For AlGa2InO6 (Cm), we look for the biaxial strain in the (001) plane at which the mean nearest-neighbour distance equals 1.8921 Å to within 0.0005 Å. Each run uses SevenNet-l3i5 in SevenNet. Runs are possible only at -1.6, -0.8, 0, +0.8 and +1.6 %, so the answer is limited to these settings.

Starting from −1.6 %, the calculation returns 1.8897 Å.

The current result is too low, and stretching a crystal usually moves its atoms apart. The search accordingly continues with −0.8 % and obtains 1.8923 Å.

This is within the tolerance, so the search stops here.